One candidate at a time, calculations with r2SCAN in the unnamed plane-wave code determine the work function until one of 9 films that contain zinc gives 4.47 eV within 0.02 eV.

For each candidate, the mean nearest-neighbour distance is already known from earlier calculations:

| candidate | crystal structure | film | mean nearest-neighbour distance (Å) |
|---|---|---|---|
| ZnCuAgPt(110) | – | 9 Å, Ag at the surface | 2.60 |
| Sr3Zn3Au11Pt4(100) | – | 11 Å, Pt at the surface | 2.73 |
| Zn2Cu2AgPdPt2(110) | – | 9 Å, Pd at the surface | 2.59 |
| ZnGaAu(10-10) | P-62m | 18.8 Å | 2.64 |
| Zn5Ga5Cu3Au2Ir5(100) | – | 10 Å, Au at the surface | 2.57 |
| ZnAlIr4B4(110) | C2/m | 11.3 Å | 2.17 |
| SrZnAu5(100) | I-4m2 | 7.1 Å | 2.76 |
| Ti2ZnSn(110) | Pmmm | 11.8 Å | 2.80 |
| Zn5Ga5Cu3Ag2Ir5(100) | – | 10 Å, Ag at the surface | 2.58 |

In earlier results for films that contain zinc, the work function is mostly smaller when the mean nearest-neighbour distance is larger. The candidates are chosen with this in mind.

Sr3Zn3Au11Pt4(100) comes first and gives 4.75 eV. Since the value lies above the target, the search picks Ti2ZnSn(110), whose mean nearest-neighbour distance of 2.80 Å is larger. It gives 4.24 eV. A linear estimate from the last two results places the target near a mean nearest-neighbour distance of 2.77 Å. The closest candidate left is SrZnAu5(100), at 2.76 Å, which yields 4.46 eV. With this match, the search concludes after three runs.